**A search through films with (001) faces for a specific ionisation energy**

The question is which of 14 films with (001) faces has an ionisation energy of 4.9 eV, within 0.1 eV. The ionisation energy is calculated with r2SCAN in the unnamed plane-wave code, one candidate at a time.

Previous calculations have already provided the mean nearest-neighbour distance of all candidates, as shown here:

| candidate | crystal structure | film | mean nearest-neighbour distance (Å) |
|---|---|---|---|
| GeN2(001) | Pa-3 | 4.7 Å | 1.6159 |
| YSc2N3(001) | Cmcm | 9.3 Å | 2.1999 |
| GeO2(001) | rutile | 5.8 Å | 1.7875 |
| Al2O3(001) | C2/m | 11.0 Å | 1.7598 |
| Ag2SO3(001) | P2_1/c | 4.7 Å | 1.7396 |
| TaInO4(001) | P2/c | 7.8 Å | 1.9310 |
| PbS(001) | rock salt | 8.9 Å | 2.8783 |
| SrHfO3(001) | Pnma | 11.5 Å | 2.1098 |
| SrMoO4(001) | I4_1/a | 9.1 Å | 1.8999 |
| ScAl2InO6(001) | P2_1/c | 5.1 Å | 1.8512 |
| In2MoO6(001) | P4_2/mnm | 14.4 Å | 1.9608 |
| Li9Bi2Sb(001) | Immm | 7.0 Å | 2.7421 |
| Th2CeO6(001) | Immm | 17.5 Å | 2.3385 |
| RuS2(001) | Pnnm | 9.0 Å | 2.2184 |

A rule of thumb from earlier work on films with (001) faces: where the mean nearest-neighbour distance is larger, the ionisation energy is mostly lower. This guides the choice here.

The first candidate is Ag2SO3(001), and its ionisation energy comes out at 6.1 eV.

We are above the target, so I chose SrHfO3(001), which has a larger mean nearest-neighbour distance (2.1098 Å). The calculation gives 6.0 eV.

Too high. A larger mean nearest-neighbour distance should help, so Th2CeO6(001) is next, with a mean nearest-neighbour distance of 2.3385 Å, and it gives 4.6 eV.

Fitting a straight line to the last two results gives a mean nearest-neighbour distance of about 2.2895 Å. The remaining candidate closest to that is RuS2(001) (2.2184 Å), and it comes out at 5.0 eV.

So this crystal is the one, found after four runs.